Which of the crystals that contain bismuth has the wanted transverse speed of sound

Candidates: 11 crystals that contain bismuth. Wanted: a transverse speed of sound of 1.568 km/s, tolerance 0.090 km/s. The transverse speed of sound is computed candidate by candidate with PET-OMAD-S in UPET.

Already available for all candidates: the mean atomic mass.

| candidate | mean atomic mass (u) |
|---|---|
| Ga3BiP2 (I-4m2) | 80.0 |
| Ca5Bi3 (P6_3/mcm) | 103.4 |
| Sc2GaBiN4 (C2/m) | 53.1 |
| Li7BiO6 (R3) | 25.3 |
| Sr2Hf2Pb2Bi (Cc) | 165.1 |
| KCdBi (P4/nmm) | 120.2 |
| CsBiS2 (R-3m) | 101.5 |
| NiBiO3 (R3c) | 63.1 |
| ScAl2BiN4 (R-3m) | 45.5 |
| SrAl2Bi2 (P6_3/mmc) | 111.9 |
| Al4BiSb2As (I-42m) | 79.4 |

Known trend for crystals that contain bismuth: as mean atomic mass rises, transverse speed of sound mostly falls. The choice of candidates follows this.

ScAl2BiN4 is calculated first. It gives 4.115 km/s.

The value is too high, so the search moves to a higher mean atomic mass. Sr2Hf2Pb2Bi has 165.1 u, and its result is 1.308 km/s.

That is too low. Next comes a crystal with a lower mean atomic mass: KCdBi, at 120.2 u. It gives 1.376 km/s.

The result is below the target. SrAl2Bi2 has a lower mean atomic mass (111.9 u) and is tried next. It gives 1.987 km/s.

Search closed with no hit. Lower bound on mean atomic mass: 111.9 u. Upper bound: 120.2 u. Both come from the results so far and the rule behind the search. The untried candidates all lie outside these bounds. Nearest result: KCdBi, 1.376 km/s.